This study searches among 12 crystals of space group P6/mmm for one with a formation energy of 0.299 eV/atom, to within 0.050 eV/atom, calculating candidates one by one with PET-OMAD-S in UPET.

The table below gives the mean nearest-neighbour distance of each candidate, taken from earlier calculations.

\begin{tabular}{lr}
\hline
candidate & mean nearest-neighbour distance (Å) \\
\hline
HfNbB4 & 2.016 \\
YV6Sn6 & 2.771 \\
BaSrCd10 & 3.022 \\
SrZn2Cu3 & 2.607 \\
LaYRu6B4 & 2.309 \\
TiNbB4 & 1.974 \\
IrPb & 2.810 \\
AgPb2 & 3.130 \\
Hf3TaB8 & 2.017 \\
ZrNbB4 & 2.025 \\
ScB2 & 2.039 \\
LuYIr6B4 & 2.356 \\
\hline
\end{tabular}

Among crystals of space group P6/mmm, a larger mean nearest-neighbour distance has mostly gone together with a higher formation energy in earlier results, and the search uses this as a guide.

Starting with YV6Sn6, we obtain −0.293 eV/atom. As the result falls short of the target, we turn to a crystal with a larger mean nearest-neighbour distance, namely AgPb2 (3.130 Å), which yields 0.281 eV/atom. This is the crystal the search was looking for, so no further candidates need to be checked.